Among 10 crystals that contain scandium, one with a band gap of 1.68 eV is sought. The tolerance is 0.10 eV. Calculations run one by one with VASP and rSCAN. The structures used here come from an earlier relaxation with PBE. For each candidate, the mean atomic mass is known in advance:

```
candidate   structure  mean atomic mass (u)
NaScTi2O6       I-42m                    26
ScGaN2          P-3m1                    36
ScAgSe2        P4/mmm                    78
ScAlSb2           R3m                    79
ScAlAs2           R3m                    55
ScAlBi2           R3m                   122
ScTaFe3Pt3      P-4m2                   122
ScPdRu           Imma                    84
ScAlP2            R3m                    33
ScInSi2O7          C2                    30
```

Among crystals that contain scandium, a higher mean atomic mass mostly goes with a smaller band gap. This rule comes from earlier results. It is used to pick the next candidate. First, ScTaFe3Pt3 is calculated. It gives 0.00 eV. The value is too low. The search moves to a lower mean atomic mass. For ScAgSe2, with 78 u, the result is 0.00 eV. A result that is too low calls for a lower mean atomic mass. The candidate ScInSi2O7 has 30 u. It yields 4.04 eV. The last two results, joined by a straight line, suggest a mean atomic mass of about 58 u. Among those left, ScAlAs2 (55 u) is closest, and it gives 1.62 eV. This is the crystal sought. The search stops after four runs.